I searched for the share of Cd replaced by Mg that gave CdS (wurtzite) a refractive index of 2.10 within 0.02, calculating each setting with PBEsol in VASP. The calculations could only be run at 16.7, 66.7, 83.3 and 100 %.

At 16.7 %, the first result was 2.40. The result from the first run, made at an end setting, was too high. Because no setting existed past that end, the search could only continue in one direction, and 66.7 % gave 2.16. A straight line through the last two runs reached the target at about 79 %. The nearest available setting was 83.3 %, which gave 2.09. That was within the tolerance of the target, so the search stopped there.